The question here is simple: which strain along [110] under uniaxial stress gives ScAg2 (I4/mmm) a volume per atom of 19.158 Å³, to within 0.008 Å³? We answer it step by step with PET-OMat-S calculations in UPET. We are limited to a fixed set of settings here, namely 0, +0.5, +1 and +1.5 %, so no other values can be chosen.

At 0 %, the first run comes out at 18.986 Å³. So far the value is too low. Since stretching a crystal usually gives it more volume, the next setting to try is +0.5 %, which gives 19.039 Å³. A linear estimate from the last two runs points to about +1.62 %. The nearest setting we can use is +1.5 %, and it gives 19.154 Å³. This is near enough to 19.158 Å³, so we stop after three runs.